**Finding the biaxial strain in the (001) plane that gives TaNbN2 (Imm2) the wanted volume per atom**

Which biaxial strain in the (001) plane gives TaNbN2 (Imm2) a volume per atom of 10.380 Å³, within 0.050 Å³? Calculations with PBEsol in GPAW 26.7.0 will tell us. Here the choice is fixed in advance: a run is possible at -3, -1.5, 0, +1.5 and +3 % and at no other setting.

First we try 0 %, which gives 10.632 Å³.

So far the result is too high. We know that stretching a crystal usually gives it more volume. That points us to -1.5 %, which comes out at 10.390 Å³.

Here the result is inside the tolerance, and the search is done after two runs.